Goal for Mn2FeIr (Heusler): find the strain along [001] under uniaxial stress that gives a transverse strain of −0.238 %, to within 0.040 %. Runs are done in GPAW at the PBE level. We can set up runs at -1, -0.5, +0.5 and +1 % and at no other setting.

Starting at +1 %, the calculation gives −0.424 %.

A crystal that is stretched in one direction usually shrinks across it. With the value too low, that points to +0.5 % as the next setting. Result: −0.213 %. Target reached, and the search ends after two runs.